LDA calculations in GPAW, one candidate at a time, are used to find which of 14 crystals that contain gallium has a minimum direct gap of 1.599 eV to within 0.030 eV. Structures were relaxed beforehand with PBE+D3(BJ).

The mean atomic mass is already known for every candidate:

| candidate | structure | mean atomic mass (u) |
|---|---|---|
| AlGa2InSe4 | P3m1 | 75 |
| GaSe | P6_3/mmc | 74 |
| Ga3InSe4 | P3m1 | 80 |
| Ga2TeSe | Cm | 87 |
| Ga3InSe4 | Cm | 80 |
| Al2GaInSe6 | Cm | 71 |
| GaB3PN3 | Pmm2 | 22 |
| Ga8Se5S3 | P3m1 | 66 |
| AlGaIn2Se6 | Cm | 80 |
| AlGaIn2Se3S | P3m1 | 74 |
| AlGa4In3Te8 | P3m1 | 104 |
| Ga3InTeSe3 | P3m1 | 86 |
| Ga2TeSe | R3m | 87 |
| Ga3Se2S | Cm | 67 |

Among crystals that contain gallium, a higher mean atomic mass has mostly gone with a smaller minimum direct gap in earlier results. The search uses this to pick candidates.

Starting with Al2GaInSe6: 0.550 eV.

Below target. Next is GaB3PN3, with a lower mean atomic mass of 22 u: 1.606 eV.

The result is close enough to 1.599 eV, and the search ends with this crystal.